The goal is the pressure at which CdPbTeSe (R3m) has a volume per atom of 26.0 Å³, to within 0.1 Å³. Each run uses r2SCAN in GPAW 26.7.0. The choice of setting is limited to 0, 1.5, 3, 4.5 and 6 GPa.

At 0 GPa, the result is 28.5 Å³. The value so far is too high. Since pressure lowers the volume per atom, the next setting is 3 GPa. It gives 27.1 Å³. A straight line through the last two results points to 5.4 GPa. The nearest setting we can use is 6 GPa. It gives 26.0 Å³. This is within the tolerance. The search ends.